Which of the 12 crystals that contain phosphorus has a Young's modulus of 72.61 GPa, to within 4.00 GPa? The Young's modulus is calculated for one candidate at a time with PET-OMat-S in UPET.

For reference, the table below lists the mean nearest-neighbour distance of every candidate, taken from earlier calculations.

| candidate | mean nearest-neighbour distance (Å) |
|---|---|
| In3AsP2 (Pmm2) | 2.599 |
| FeMoPbP (Pm) | 2.432 |
| Al2PN (Pmc2_1) | 2.038 |
| Ga3SbAsP (Imm2) | 2.495 |
| Mn3Ni3AsP2 (P-62m) | 2.306 |
| In2CdSnAs3P (Cm) | 2.612 |
| Ga8Sb7P (P3m1) | 2.595 |
| Al4PN3 (Pm) | 1.957 |
| AlGa5As2P4 (Cm) | 2.398 |
| Al2Ga3SbAs3P (Cm) | 2.468 |
| Al3BSbAs2P (Amm2) | 2.274 |
| Ga7Sb4P3 (Imm2) | 2.537 |

The search draws on a trend seen in earlier results for crystals that contain phosphorus, where a larger mean nearest-neighbour distance mostly comes with a lower Young's modulus.

We begin with Ga3SbAsP, which gives 87.40 GPa.

Too high. The next choice is Ga8Sb7P, whose mean nearest-neighbour distance of 2.595 Å is larger, and it yields 71.87 GPa.

That matches the target within the tolerance, and the search stops.